At which pressure does the effective electron mass of SrSnBr4 (P4/nmm) reach 0.503 mₑ, within 0.004 mₑ? Calculations with r2SCAN+rVV10 in VASP answer this question. Calculations can only be run at 0, 1, 2, 3 and 4 GPa.

The first run, at 2 GPa, gives 0.512 mₑ.

With the value above the target and only one run so far, a second run at 1 GPa is needed. It yields 0.533 mₑ.

Turning the other way, to 3 GPa, yields 0.493 mₑ.

Here no available setting meets the tolerance. The target of 0.503 mₑ falls between the results for the adjacent settings 2 GPa and 3 GPa. The closest result is 0.512 mₑ, from 2 GPa. On a straight line between the two, the target would lie at about 2.5 GPa.